# Finding the pressure at which NiPtSiGe (Pm) reaches a wanted lattice parameter c

I search for the pressure at which the lattice parameter c of NiPtSiGe (Pm) comes to 5.8430 Å, accepting a deviation of 0.0040 Å. Each run is a PBEsol calculation in VASP 6.6.1. I can only carry out calculations at 0, 2.5, 5 and 7.5 GPa and at no other setting.

Starting at 0 GPa, I get 5.8742 Å. The result is too high. I know that pressure usually shortens the lattice parameters, so the next setting is 2.5 GPa. It gives 5.8434 Å. I am now within the tolerance of the target and stop after two runs.